The aim is to find, among 11 crystals of four elements, one whose minimum direct gap is 4.672 eV to within 0.200 eV. Each candidate is calculated in turn with PBE0, using VASP. For the structures, we relied on a prior relaxation with PBEsol.

For every candidate, the mean atomic mass is known in advance. Here they are:

| candidate | structure | mean atomic mass (u) |
|---|---|---|
| In7SbAs2P4 | Cm | 86 |
| CaMgAsI | Pmm2 | 67 |
| Ba4GeTe4Se | R3m | 121 |
| RbTiCuN2 | P-4m2 | 45 |
| Y2AlInN4 | P3m1 | 47 |
| NbPb2SbO6 | Amm2 | 73 |
| TiSnPb2O6 | P4/mmm | 68 |
| Cd2Hg2SeS3 | P3m1 | 100 |
| HfSiSn2O8 | Cmm2 | 48 |
| LaScSi2O7 | C2 | 32 |
| CaTiSiO5 | C2/c | 25 |

Past results for crystals of four elements point the way: a higher mean atomic mass has mostly come with a smaller minimum direct gap, and the choice follows from that.

1. We start with TiSnPb2O6, which gives a minimum direct gap of 3.749 eV.
2. That is too low, so a crystal with a lower mean atomic mass is next: HfSiSn2O8, whose mean atomic mass is 48 u. It gives 4.554 eV.

This crystal meets the requirement, which finishes the search after two runs.